# A search among films that contain aluminium for a crystal with a given ionisation energy

Which of 14 films that contain aluminium has an ionisation energy of 4.884 eV, within 0.040 eV? We answer this by calculating one candidate at a time with PBE in VASP. Earlier calculations already give the mean nearest-neighbour distance for every candidate. These values are collected in the following table.

| candidate | crystal structure | film | mean nearest-neighbour distance (Å) |
|---|---|---|---|
| Al2O3(001) | C2/m | 5.5 Å | 1.761 |
| Al2GaB3P3N3(10-10) | P31m | 9.6 Å | 1.724 |
| GaAlP2(11-20) | R3m | 5.8 Å | 2.357 |
| AlN(001) | rock salt | 6.1 Å | 2.019 |
| Al5As2P3(11-20) | R3m | 4.0 Å | 2.332 |
| LiAlO2(11-20) | R-3m | 5.7 Å | 1.853 |
| Al4SbAs2P(11-20) | R3m | 10.2 Å | 2.452 |
| Al2GaAsP2(010) | Imm2 | 3.9 Å | 2.329 |
| Al2Ga3As3P2(11-20) | R3m | 6.0 Å | 2.415 |
| Al2InAs3(010) | Imm2 | 18.7 Å | 2.500 |
| AlGaInAs3(010) | Imm2 | 6.2 Å | 2.522 |
| AlGa2AsP2(11-20) | P3m1 | 5.9 Å | 2.380 |
| AlSb(110) | zinc blende | 6.6 Å | 2.692 |
| AlGaTlP3(010) | Imm2 | 4.0 Å | 2.357 |

Previous results for films that contain aluminium suggest a rule we can use here: a larger mean nearest-neighbour distance mostly comes with a lower ionisation energy. We pick candidates accordingly. For GaAlP2(11-20), the first candidate, the ionisation energy is 5.580 eV. That is too high, so a crystal with a larger mean nearest-neighbour distance is next: AlSb(110), with a mean nearest-neighbour distance of 2.692 Å. It gives 4.893 eV. This crystal is therefore the one we were looking for, and the search ends after two runs.